The target is a mean nearest-neighbour distance of 2.7839 Å for ZnPbTe2 (P-6m2), to within 0.0007 Å. The setting varied is pressure, and each run uses PBE+D3(BJ) in VASP 6.6.1. Calculations are available only at the following settings: 0, 0.5, 1, 1.5 and 2 GPa.

The search begins at 0 GPa, with a result of 2.7879 Å.

So far the result is too high, and pressure usually brings the atoms closer together. The search therefore moves to 0.5 GPa, which gives 2.7838 Å.

Here the result is close enough to 2.7839 Å to fall within the tolerance, which ends the search.